The aim is to find, among 10 crystals of space group Pm that contain phosphorus, one with a shear modulus of 35 GPa, within 1 GPa. Candidates are calculated one after another with GFN1-xTB in tblite 0.8.0.

The mean nearest-neighbour distance of each candidate is known from earlier calculations:

```json
[
  {"candidate": "In8As3P5", "mean nearest-neighbour distance (Å)": 2.59},
  {"candidate": "AlGa2In3P6", "mean nearest-neighbour distance (Å)": 2.45},
  {"candidate": "Al5GaAs5P", "mean nearest-neighbour distance (Å)": 2.41},
  {"candidate": "In6AsP5", "mean nearest-neighbour distance (Å)": 2.59},
  {"candidate": "AlGa3As2P2", "mean nearest-neighbour distance (Å)": 2.42},
  {"candidate": "In4AsP3", "mean nearest-neighbour distance (Å)": 2.59},
  {"candidate": "Al4GaInB2P8", "mean nearest-neighbour distance (Å)": 2.25},
  {"candidate": "Al8As3P5", "mean nearest-neighbour distance (Å)": 2.39},
  {"candidate": "In8As5P3", "mean nearest-neighbour distance (Å)": 2.60},
  {"candidate": "Ga10SbAsP8", "mean nearest-neighbour distance (Å)": 2.45}
]
```

Previous results for crystals of space group Pm that contain phosphorus suggest a link: a larger mean nearest-neighbour distance mostly comes with a lower shear modulus. The choice of candidates follows this.

1. The first calculation, for In8As5P3, gives 18 GPa.
2. Too low. The search moves to a smaller mean nearest-neighbour distance and takes Al8As3P5 (2.39 Å). Its result is 34 GPa.

That matches the target of 35 GPa, so this is the crystal sought. The search stops here.